Cd3BiAs2N (P-6m2): finding the pressure that gives a chosen density

I looked for the pressure at which the density of Cd3BiAs2N (P-6m2) hits 6.521 g/cm³ (tolerance 0.030 g/cm³), using r2SCAN in VASP. Runs are only available at 0, 1.5, 3, 4.5 and 6 GPa.

At 6 GPa the result is 6.920 g/cm³. The value is too high, and since pressure raises the density, the next run uses 3 GPa. It gives 6.659 g/cm³. A linear estimate from the last two runs points to about 1.4 GPa, so I ran the nearest setting, 1.5 GPa: 6.514 g/cm³. That meets the target of 6.521 g/cm³ within the tolerance, so no further runs are needed.